Here the question is at what biaxial strain in the (100) plane the volume per atom of SiGe2Sn (Cm) comes to 24.68 Å³ within 0.04 Å³, and it is answered by GFN1-xTB calculations run in tblite. Only the settings -3, -2, -1 and 0 % were accessible in the calculations.

Starting at 0 %, the calculation yields 25.36 Å³.
The value obtained so far is too high. Since stretching a crystal usually gives it more volume, the next run uses -1 %, which gives 25.07 Å³.
A straight line through the last two runs reaches the target at about -2.3 %. The nearest available setting is -2 %, which gives 24.81 Å³.
Moving in the same direction but further, to -3 %, yields 24.60 Å³.
The settings -3 % and -2 % are neighbours among those available, and the target of 24.68 Å³ lies between their results. Neither result is within the tolerance, however. The closer of the two is -3 %, with 24.60 Å³, and a straight line between the two results reaches 24.68 Å³ at about -2.6 %.